We sought the biaxial strain in the (010) plane at which the Fermi velocity of TiNb (Cmmm) reaches 3.38 ×10⁵ m/s, within 0.01 ×10⁵ m/s, using PBEsol calculations in GPAW. Prior to these calculations, all structures were relaxed with PBE. Runs can be carried out only at 0, +1, +2 and +3 %, with no intermediate settings.

A first calculation at 0 % gives a value of 3.57 ×10⁵ m/s. With the first run placed at one end of the range of settings and its result too high, all remaining candidates lie on a single side. Among them, +2 % comes next, and it gives 3.46 ×10⁵ m/s.

The linear estimate based on the last two runs is about +3.5 %, and the closest setting that can be used, +3 %, gives 3.38 ×10⁵ m/s. This agrees with the target of 3.38 ×10⁵ m/s within the tolerance, and the search therefore ends here.

The table below lists all of the runs described above, in the order in which they were carried out.

```
strain (%)  mean Fermi velocity (×10⁵ m/s)
0                                     3.57
2                                     3.46
3                                     3.38
```